Among 10 films with (110) faces, we look for one whose electron affinity comes to 2.079 eV, with a tolerance of 0.100 eV. We compute the electron affinity candidate by candidate, using PBE+D3(BJ) in Quantum ESPRESSO. For the geometry, we rely on a prior relaxation with PBEsol. Each candidate's band gap is known from earlier calculations. The values are as follows.

| candidate | crystal structure | film | band gap (eV) |
|---|---|---|---|
| AgCl(110) | – | 10 Å, Ag at the surface | 0.9 |
| BaS(110) | rock salt | 11.2 Å | 1.6 |
| CdTe(110) | zinc blende | 11.4 Å | 1.4 |
| GaN(110) | zinc blende | 11.1 Å | 1.6 |
| CdSe(110) | zinc blende | 10.7 Å | 1.3 |
| ZnSe2(110) | Pa-3 | 8.8 Å | 0.9 |
| AlCuTe2(110) | I-42d | 8.5 Å | 0.8 |
| In2SbAs(110) | – | 9 Å, Sb at the surface | 0.6 |
| BAs(110) | zinc blende | 16.9 Å | 0.3 |
| CsI(110) | rock salt | 8.1 Å | 3.3 |

Among films with (110) faces, a larger band gap mostly goes with a smaller electron affinity, according to earlier results. This guides which candidate I pick next.

The first candidate is In2SbAs(110), and its electron affinity is 3.785 eV.

To bring the result down, we look for a crystal with a larger band gap. BaS(110), at 1.6 eV, gives 2.068 eV.

This matches 2.079 eV within the tolerance, so the search ends here after two runs.